We want the transverse strain of MgBe2N2 (P-3m1) to come to -0.130 %, within 0.010 %, and ask which strain along [0001] under uniaxial stress achieves this. The answer comes from PBEsol calculations in VASP. The choice is restricted to -1, -0.5, +0.5 and +1 %, since these are the only settings at which a run can be made.

Our first calculation is made at +0.5 %. It gives -0.065 %.

So far the value is too high. Physics gives a clear hint here: a crystal that is stretched in one direction usually shrinks across it. Following that hint, we move to +1 % and obtain -0.127 %. The run at +1 %, with -0.127 %, meets the target, and we stop after two runs.